The aim here is to find the biaxial strain in the (111) plane at which SrTiO3 (cubic perovskite) has a minimum direct gap of 2.07 eV, to within 0.01 eV. The runs were done with PBE in CP2K 2026.2. Be aware that the structures were not relaxed with the same method. The relaxation was done earlier with PBEsol. Bear in mind that we can only look at -3, -2, -1 and 0 %, since those are the settings for which runs can be done here.

The search begins at 0 %, which gives 2.22 eV. The first run sat at one end of the available settings and its value came out too high. That leaves only the settings on one side, so the next run uses -2 %, which gives 2.13 eV. From the last two runs, a linear estimate places the target at about -3.3 %. At -3 %, the closest available setting, the result is 2.07 eV. The run at -3 % gives 2.07 eV, which lies within tolerance of the target, so the search stops after three runs.